Which of the films with (11-20) faces has the surface energy I want?

The aim is a crystal with a surface energy of 0.25 J/m², within 0.05 J/m², chosen from 9 films with (11-20) faces. Candidates are calculated one by one with PET-OMat-S in UPET.

Here is the mean nearest-neighbour distance of each candidate, as found in earlier calculations.

| candidate | crystal structure | film | mean nearest-neighbour distance (Å) |
|---|---|---|---|
| NbMoN2(11-20) | P-6m2 | 4.4 Å | 2.01 |
| GaBAs2(11-20) | P3m1 | 5.6 Å | 2.16 |
| AlInBi2(11-20) | R-3m | 4.3 Å | 2.85 |
| CrMoCN(11-20) | P-6m2 | 6.9 Å | 2.00 |
| Sr2N(11-20) | R-3m | 9.5 Å | 2.43 |
| In2AsP(11-20) | R3m | 6.3 Å | 2.59 |
| MgZn2CdS4(11-20) | P3m1 | 7.8 Å | 2.36 |
| AlBAs2(11-20) | R3m | 7.4 Å | 2.17 |
| Pb5SeS4(11-20) | R-3m | 4.2 Å | 2.74 |

Earlier results for films with (11-20) faces show that those with a larger mean nearest-neighbour distance mostly have a lower surface energy. I use this to guide my choice. My first choice is CrMoCN(11-20), with a result of 2.60 J/m². Since the value lies above the target, I choose a crystal with a larger mean nearest-neighbour distance. This is AlInBi2(11-20) (2.85 Å), which gives 0.26 J/m². The result lies within the tolerance of the target, which makes this the crystal I wanted.